The task here is to find the biaxial strain in the (001) plane at which B2SbAs (P-4m2) has a minimum direct gap of 0.918 eV, allowing 0.005 eV either way. The calculations use PBEsol in Quantum ESPRESSO. The settings at which I am able to carry out runs are -2.25, -1.5, -0.75 and 0 %.

I begin at 0 %, which gives 0.826 eV. Since I began at an extreme setting and the value was too low, every remaining candidate lies on one side of it. I therefore move to -0.75 % and obtain 0.857 eV. The linear estimate from the last two runs puts the target at about -2.23 %. The nearest setting I can use is -2.25 %, and there I get 0.919 eV. That is close enough to the target of 0.918 eV, and I stop after three runs.